## Finding the biaxial strain in the (0001) plane that gives SiC (R3m) a target mean nearest-neighbour distance

At which biaxial strain in the (0001) plane does the mean nearest-neighbour distance of SiC (R3m) come to 1.8651 Å, within 0.0020 Å? Calculations with MACE-MPA-0 in MACE answer the question. Runs exist only at the following settings: -2.4, -1.2, 0, +1.2 and +2.4 %.

The first run, at 0 %, gives 1.8995 Å.

The value so far is too high. Since stretching a crystal usually moves its atoms apart, the search moves to −1.2 %, which gives 1.8826 Å.

The last two runs, joined by a straight line, point to about −2.4 %. The closest available setting, −2.4 %, gives 1.8663 Å.

This meets the target. The answer is −2.4 %, which gives 1.8663 Å.